**The thickness of a film with (010) faces that gives Nb2WCN2 (Amm2) a chosen density of states near the Fermi level**

The task is to find a thickness of a film with (010) faces for Nb2WCN2 (Amm2). At that thickness of a film with (010) faces, the density of states near the Fermi level should be 0.485 states/eV per atom, within 0.004 states/eV per atom. Calculations with PBEsol in VASP answer this. The settings at which a calculation may be performed are restricted to 4.4, 5.9, 7.3 and 8.8 Å.

At 8.8 Å, the first run yields 0.476 states/eV per atom. The first run used a setting at one end of the range. Its result was too low. Only settings on one side remain. The next run uses 5.9 Å. It gives 0.522 states/eV per atom. Now the target is enclosed by the runs at 5.9 Å and 8.8 Å. The next setting, 7.3 Å, sits between them. It gives 0.487 states/eV per atom. The value is close enough to the target. No further runs are needed.